The density of GaBP2 (P3m1) as a function of biaxial strain in the (0001) plane

Calculations with SCAN, performed in GPAW, are used to determine the biaxial strain in the (0001) plane at which the density of GaBP2 (P3m1) equals 3.57 g/cm³ to within 0.01 g/cm³. Within this study, a crystal can be evaluated at 0, +1.2, +2.4 and +3.6 % only.

Starting at 0 %, one obtains 3.72 g/cm³. So far the value is too high. It is known that stretching a crystal usually lowers its density. The search therefore moves to +2.4 %, and the result is 3.57 g/cm³. This agrees with the target of 3.57 g/cm³ within the tolerance, and the search ends after two runs.